The question is which strain along [0001] under uniaxial stress brings the volume per atom of NaLiTaNbO6 (R3) to 12.636 Å³, within 0.020 Å³. Calculations with PBE in VASP answer it. The set of possible settings is limited to 0, +1.2, +2.4 and +3.6 %.

At 0 %, the first result is 12.509 Å³. So far the result is too low. Since stretching a crystal usually gives it more volume, the next setting is +2.4 %. It gave 12.790 Å³.

The linear estimate from the last two runs is about +1.1 %. The closest setting on offer is +1.2 %. The result is 12.648 Å³. This meets the target of 12.636 Å³ within the tolerance. The search stops after three runs.